An effective electron mass of 0.04 mₑ, within 0.01 mₑ, is sought among 11 crystals that contain selenium. For this purpose, the candidates are calculated individually with the unnamed plane-wave code at the r2SCAN level. Prior to these calculations, all structures had been relaxed with PBE. Earlier calculations provide the band gap of every candidate, as summarised in the table below.

```
candidate	structure	band gap (eV)
CaMnSe2	I4_1/amd	1.70
Bi2Sb2Te5Se	Cm	0.64
Cd2HgTe2Se	Imm2	0.36
Zn3CdHgSe5	Imm2	0.84
BaZnSeO	Pm	1.34
Cd3Hg2SeS4	R3m	0.38
Zn4Te2SeS	Cm	1.44
BaCdSeO	Pm	0.72
GeSn2Te2Se	P3m1	0.50
Cd5Se2S3	Cm	1.19
Li2ZnSeO	P4/mmm	0.71
```

The choice of the next candidate was guided by earlier results for crystals that contain selenium, according to which the effective electron mass mostly rises with the band gap.

For Zn4Te2SeS, the first candidate, the effective electron mass is calculated to be 0.13 mₑ. A crystal with a smaller band gap is required because the result lies above the target. Cd5Se2S3, with a band gap of 1.19 eV, is calculated next and gives 0.12 mₑ. With the result above the target, Zn3CdHgSe5 is selected next for its smaller band gap of 0.84 eV. This yields 0.08 mₑ. Assuming a linear relation between the last two points, the target corresponds to a band gap of roughly 0.49 eV. Among the candidates left, GeSn2Te2Se is closest at 0.50 eV, and it yields 0.26 mₑ. Against the expected tendency, GeSn2Te2Se gives a value further from the target, so the band gap cannot be the sole criterion. Further calculations are performed. A crystal with a smaller band gap is required because the result lies above the target. Cd2HgTe2Se, with a band gap of 0.36 eV, is calculated next and gives 0.04 mₑ. This crystal is thus the one sought, and no further candidates were calculated. In total, five runs were made.